Task: among 12 crystals that contain indium, find one with a bulk modulus of 46.51 GPa, within 4.00 GPa. I compute one candidate at a time, using MACE-MPA-0 in MACE 0.3.16. I start from the formation energies calculated earlier for each candidate.

```json
[
  {"candidate": "Y3ScIn2N6", "structure": "Pmmm", "formation energy (eV/atom)": -1.065},
  {"candidate": "Al4InSbAs4", "structure": "Imm2", "formation energy (eV/atom)": -0.350},
  {"candidate": "AlGaInSb3", "structure": "Cm", "formation energy (eV/atom)": -0.144},
  {"candidate": "Al2Ga2InAsP4", "structure": "Cm", "formation energy (eV/atom)": -0.442},
  {"candidate": "ScInSi2O7", "structure": "C2", "formation energy (eV/atom)": -2.864},
  {"candidate": "MgIn2SnN4", "structure": "Pm", "formation energy (eV/atom)": -0.156},
  {"candidate": "Al3InO6", "structure": "R32", "formation energy (eV/atom)": -2.750},
  {"candidate": "AlIn2N3", "structure": "I-4m2", "formation energy (eV/atom)": -0.401},
  {"candidate": "Al2In2SbP3", "structure": "Pm", "formation energy (eV/atom)": -0.261},
  {"candidate": "AlGaIn2Sb3As", "structure": "Amm2", "formation energy (eV/atom)": -0.168},
  {"candidate": "Hf2In2O7", "structure": "C2/m", "formation energy (eV/atom)": -2.676},
  {"candidate": "Mg2In2O5", "structure": "P6_3/mmc", "formation energy (eV/atom)": -2.122}
]
```

Previous results for crystals that contain indium link formation energy and bulk modulus. Those with a higher formation energy mostly have a lower bulk modulus, and I choose on that basis. Al3InO6 comes first. It gives 207.87 GPa. The result is above the target, so the next pick has a higher formation energy. That is AlGaInSb3, with -0.144 eV/atom, and it gives 46.53 GPa. That matches 46.51 GPa, so the search ends here.